This memo describes a search for the share of Se replaced by Te at which GaAuGeSe4 (I-4) has a formation energy of -0.184 eV/atom, within 0.007 eV/atom. Each run is a calculation with MACE-MPA-0 in MACE 0.3.16. Calculations can be run only at the following settings: 0, 25, 50, 75 and 100 %.

Starting at 50 %, the calculation gives -0.254 eV/atom. Since the result is too low and the direction is not known from a single run, we try 75 %. This gives -0.221 eV/atom. The direction was right, but the step was not large enough. A run further on, at 100 %, gives -0.186 eV/atom. That result is close enough to -0.184 eV/atom, and the search stops.